We determine the strain along [100] under uniaxial stress at which SrSnS3 (Pnma) has a minimum direct gap of 0.968 eV. The tolerance is 0.004 eV. Calculations use PBE+D3(BJ) as implemented in CP2K 2026.2. Calculations are available only at 0, +1.5, +3 and +4.5 %.

The initial setting is +4.5 %. It yields 0.882 eV. A value that is too low results from the first, extreme setting. Only the settings on one side stay in play. +3 % follows and gives 0.896 eV.

The change moved toward the target but fell short. The next run goes further, to +1.5 %. This yields 0.912 eV. The last step went the right way but not far enough. We continue to 0 %. It gives 0.966 eV. It matches 0.968 eV within the tolerance. The search ends after four runs.